At what biaxial strain in the (0001) plane does the density of Ni5AuSn6 (R-3) reach 9.517 g/cm³, to within 0.010 g/cm³? We answer this with calculations using PBEsol in the unnamed plane-wave code. Only the settings -2.25, -1.5, -0.75 and 0 % are open to calculation, and no values in between can be tried.

The search opens with a run at 0 %, which gives 9.445 g/cm³. So far the value is too low. Physics gives a clear hint here: stretching a crystal usually lowers its density. Following that hint, we move to -1.5 % and obtain 9.591 g/cm³.

A linear estimate from the last two runs puts the target near -0.74 %. The nearest setting we can use is -0.75 %, and it gives 9.522 g/cm³. This result lies within the tolerance, which completes the search.